**Finding the biaxial strain in the (0001) plane that gives Si3Ge3N8 (R-3m) the wanted density**

This search looks for the biaxial strain in the (0001) plane at which the density of Si3Ge3N8 (R-3m) hits 5.18 g/cm³ to within 0.01 g/cm³, using SevenNet-0 as implemented in SevenNet 0.13.0. Calculations can be done at 0, +0.5, +1 and +1.5 %, and at no other setting.

A first calculation at +1.5 % yields 5.14 g/cm³.

The value so far is too low. Since stretching a crystal usually lowers its density, the next setting to try is +0.5 %, which gives 5.22 g/cm³.

A straight line through the last two runs reaches the target at about +1.00 %. The nearest setting we can use is +1 %, and it gives 5.18 g/cm³.

The run at +1 % gives 5.18 g/cm³, within tolerance. We needed three runs to get there.